**Matching a wanted band gap within crystals of four elements**

Which of 12 crystals of four elements has a band gap of 1.87 eV, within 0.20 eV? We calculate the band gap for one candidate at a time with PBEsol in VASP.

From earlier calculations, the mean nearest-neighbour distance of every candidate is already known:

| candidate | structure | mean nearest-neighbour distance (Å) |
|---|---|---|
| ZrHf6SnO16 | Amm2 | 2.039 |
| AlGa3InN5 | Cm | 2.046 |
| HfTiSi3Ge | Cm | 2.538 |
| Zr10AlGaSi6 | P-31m | 2.735 |
| YBi2IO4 | P4/mmm | 2.422 |
| AlIn2B3N6 | P31m | 1.682 |
| Al2InBAs4 | P3m1 | 2.347 |
| AlGa6As3P4 | R3m | 2.380 |
| Li2ScRhO4 | P-3m1 | 1.846 |
| ZnH2SO5 | P-1 | 1.388 |
| CoPdBiAs | Pmm2 | 2.507 |
| CdNiTeSe | R3m | 2.429 |

The search draws on earlier results for crystals of four elements, which show that a larger mean nearest-neighbour distance mostly comes with a smaller band gap. A calculation on HfTiSi3Ge opens the search and returns 0.00 eV. Since the value is too low, the next choice is AlGa3InN5, with a smaller mean nearest-neighbour distance of 2.046 Å. The calculation returns 0.84 eV. The last two results suggest, by a linear estimate, a mean nearest-neighbour distance of about 1.443 Å, so the next candidate is ZnH2SO5 (1.388 Å). Its result is 4.43 eV. Joining the last two results by a straight line gives a mean nearest-neighbour distance of roughly 1.857 Å. We take Li2ScRhO4 (1.846 Å), the nearest candidate left, and obtain 1.00 eV. From a straight line through the two latest points, the target lies at a mean nearest-neighbour distance of about 1.730 Å. Among the rest, AlIn2B3N6 with 1.682 Å is closest. It returns 1.96 eV. This result meets the target: AlIn2B3N6 gives 1.96 eV, found after five runs.